### Maximum zone-centre phonon frequency without LO shift among crystals of space group P4/nmm

Using PET-OMAD-S in UPET, we calculate the maximum zone-centre phonon frequency without LO shift of 8 crystals of space group P4/nmm one by one until we find a maximum zone-centre phonon frequency without LO shift of 655 cm⁻¹ within 20 cm⁻¹. For each candidate we already have the mean atomic mass, which is shown here.

```
candidate,mean atomic mass (u)
NaAgTe,86.2
NaAuTe,115.9
KNaTe,63.2
AlAgSi,54.3
LiBe2SiGe,25.1
TiAgSi2,53.0
NaLiTe,52.5
TiMo2N,63.4
```

For crystals of space group P4/nmm, earlier results suggest a simple rule: a higher mean atomic mass usually means a lower maximum zone-centre phonon frequency without LO shift. We let this rule steer the search.

1. For KNaTe, the first crystal we calculate, the maximum zone-centre phonon frequency without LO shift is 185 cm⁻¹.
2. As the value falls short of the target, the next candidate is chosen with a lower mean atomic mass. This is LiBe2SiGe (25.1 u), which yields 665 cm⁻¹.

We have found the crystal we were looking for, after two runs.